**Biaxial strain in the (100) plane as a means to set the mean nearest-neighbour distance of BaMn2As2 (I4/mmm)**

This search seeks the biaxial strain in the (100) plane at which the mean nearest-neighbour distance of BaMn2As2 (I4/mmm) equals 2.586 Å within 0.002 Å, computed with MACE-MPA-0 in MACE 0.3.16. The accessible settings are restricted to -2, -1, 0, +1 and +2 %.

The first run, at 0 %, gives 2.602 Å. The value is too high. Since stretching a crystal usually moves its atoms apart, the next setting is -1 %, which gives 2.587 Å. This is within tolerance, and the search ends.